Among 12 crystals that contain chlorine, the workflow searches for one with a Young's modulus of 20.56 GPa within 2.00 GPa. The Young's modulus is obtained from PET-OMat-S calculations in UPET 0.3.1, one candidate at a time. Before the search begins, the mean nearest-neighbour distance of each candidate is taken from earlier calculations and listed in the table that follows.

```
candidate,mean nearest-neighbour distance (Å)
Cu2NCl (C2),2.0503
BaHfPCl (R3m),2.7684
Ag2Cl (CdI2 type),2.7927
Li3BrCl2 (I4/mmm),2.5356
InTlAsCl (Fmmm),2.8527
CaSnPbCl6 (P312),2.8186
Co2NCl (P3m1),1.9370
Na2NiCl4 (Pbam),2.5203
Ca6As3Br2Cl (P31m),2.8854
NaTiNCl (R3m),2.3469
Cs3SbAsCl9 (P3m1),2.8016
KNa2Cl3 (Immm),2.8674
```

Among crystals that contain chlorine, a larger mean nearest-neighbour distance has mostly gone with a lower Young's modulus in earlier results. This trend guides the choice of candidates.

The first candidate is Co2NCl, with a calculated Young's modulus of 78.71 GPa. The last result exceeds the target, so BaHfPCl is calculated next, with a larger mean nearest-neighbour distance of 2.7684 Å. It gives 50.15 GPa. The result is above the target. The search therefore moves to a crystal with a larger mean nearest-neighbour distance, KNa2Cl3 (2.8674 Å), which gives 27.97 GPa. Because the value is too high, the search turns to Ca6As3Br2Cl, which has a larger mean nearest-neighbour distance (2.8854 Å). The calculation gives 20.45 GPa. This value matches 20.56 GPa within the tolerance, so this crystal is the one that was looked for.